Among 11 crystals of space group C2/m, one with an effective hole mass of 1.171 mₑ (tolerance 0.050 mₑ) is sought. Each candidate is calculated in turn at the r2SCAN level in GPAW. Values of band gap for each candidate, from earlier calculations, are listed below.

| candidate | band gap (eV) |
|---|---|
| TlCu7O4 | 0.79 |
| HfTiPt2S8 | 0.50 |
| LaTaPb2O6 | 2.30 |
| Li2ScBiS4 | 1.85 |
| Li2ScSbS4 | 1.33 |
| Mg2As2O7 | 4.25 |
| Li2ScAsS4 | 1.84 |
| Ca2HgC3N6 | 2.02 |
| LaAl2Cu3O6 | 2.23 |
| Li2YScS4 | 2.11 |
| Hf2SiGeO8 | 2.20 |

In earlier results for crystals of space group C2/m, band gap and effective hole mass mostly increase together. Candidates are chosen accordingly. First run: Li2ScAsS4, with an effective hole mass of 0.722 mₑ. The result falls short of the target. The next candidate has a larger band gap: LaTaPb2O6 (2.30 eV), which gives 0.879 mₑ. Too low. Moving to a larger band gap, the next run is Mg2As2O7 (band gap 4.25 eV), with a result of 1.405 mₑ. The three runs completed do not yield the wanted crystal. Taken together with the search rule, they bound its band gap between 2.30 eV and 4.25 eV. None of the candidates not yet computed has a band gap in that interval, so the search stops here. The closest result was Mg2As2O7's, at 1.405 mₑ.